For Na2MgSe2 (Ibam), the aim is a uniaxial stress of 0.3 GPa within 0.1 GPa. The strain along [001] under uniaxial stress is varied, and each setting is calculated with PET-OMat-S in UPET 0.3.1. The available settings for this search are -2.4, -1.2, +1.2 and +2.4 %, so the answer has to be taken from these alone.

The first run, at +2.4 %, gives 0.6 GPa. Because more stretching needs more tensile stress, a result that is too high tells us which side of the range to try next. We therefore choose -1.2 % and obtain -0.3 GPa. Based on a linear estimate through the last two runs, the target should lie at about +1.2 %. At +1.2 %, the nearest available setting, the result is 0.3 GPa. This is within the tolerance, and the search ends with three runs in total.